Task: find which of 9 crystals that contain tantalum had a minimum direct gap of 1.69 eV, within 0.10 eV. The minimum direct gap was calculated with LDA in SIESTA 5.4.2, one candidate at a time. Before the runs, the mean atomic mass of all candidates was available, as follows.

| candidate | structure | mean atomic mass (u) |
|---|---|---|
| TaIrO4 | P2_1/c | 72.86 |
| YTaPb2F12 | C222 | 57.01 |
| LiTaO3 | R3c | 47.18 |
| Li7TaO6 | R3 | 23.25 |
| Na2TaNbO6 | R3 | 41.58 |
| TaVO5 | P2_1/m | 44.56 |
| TaFeSb | half-Heusler | 119.52 |
| TaAgO3 | R-3c | 67.36 |
| Li2TaNbO6 | P4/mmm | 38.37 |

Previous results for crystals that contain tantalum had shown that the minimum direct gap was mostly smaller where the mean atomic mass was higher. This was used to pick candidates.

The first crystal calculated was YTaPb2F12, with a result of 4.36 eV.

The last result was above the target. Next was TaFeSb, chosen for its higher mean atomic mass of 119.52 u, and it gave 1.47 eV.

To bring the value up toward the target, a lower mean atomic mass was tried: TaIrO4, at 72.86 u, which gave 0.73 eV.

Contrary to the guide, TaIrO4 gave a result further from the target, which showed that the mean atomic mass was not all that counted. Search continued. To bring the value up toward the target, a lower mean atomic mass was tried: TaAgO3, at 67.36 u, which gave 1.77 eV.

With 1.77 eV, TaAgO3 was close enough to 1.69 eV. The search ended after four runs.